# Searching crystals that contain aluminium for a given mean nearest-neighbour distance

This search runs through 14 crystals that contain aluminium one by one. It stops at a mean nearest-neighbour distance of 2.521 Å, within 0.030 Å. All calculations use PBEsol in VASP 6.6.1. For every candidate, the mean atomic mass is already known:

```
candidate	mean atomic mass (u)
Li4Al4Si3Ge (P-43m)	24.4
NbAl6Mo (Cmmm)	43.8
Al2GaInSb3As (Pm)	84.8
Al2B3N5 (C2)	15.6
TiAlCoCu (P4mm)	49.3
Lu2AlAs3 (P-6m2)	100.3
SrLaTiAlO6 (F-43m)	39.7
Al2GaAsN2 (I-4m2)	37.8
Al2B3P5 (R3m)	24.1
AlBSb2 (Cm)	70.3
Al4SbAsP2 (Pm)	45.8
Al2CuAgTe4 (Aem2)	92.0
ScAlIr2 (P4/mmm)	114.1
AlInAs2 (P3m1)	72.9
```

Earlier results cover crystals that contain aluminium. In these, the mean nearest-neighbour distance is mostly larger where the mean atomic mass is higher. The search uses this as a guide.

1. Candidate one is Al2GaInSb3As. Result: 2.586 Å.
2. The value lies above the target. A candidate with a lower mean atomic mass is needed. AlInAs2, at 72.9 u, gives 2.511 Å.

This is the crystal sought. The search ends after two runs.